The goal is the biaxial strain in the (110) plane at which Sr2TiNbO6 (P4/mmm) has a density of 5.41 g/cm³, to within 0.01 g/cm³. Each run uses PBEsol in VASP 6.6.1. Runs are possible only at -1.2, 0, +1.2 and +2.4 %.

The first run, at 0 %, gives 5.51 g/cm³. The result is too high, and stretching a crystal usually lowers its density. So +2.4 % is the next setting. It yields 5.32 g/cm³.

A linear estimate from the last two points gives about +1.3 %. We run the closest available setting, +1.2 %, and get 5.41 g/cm³. That is within the tolerance, so no further run is needed. Total: three runs.

The runs, in the order they were carried out, are collected here.

| strain (%) | density (g/cm³) |
|---|---|
| 0 | 5.51 |
| 2.4 | 5.32 |
| 1.2 | 5.41 |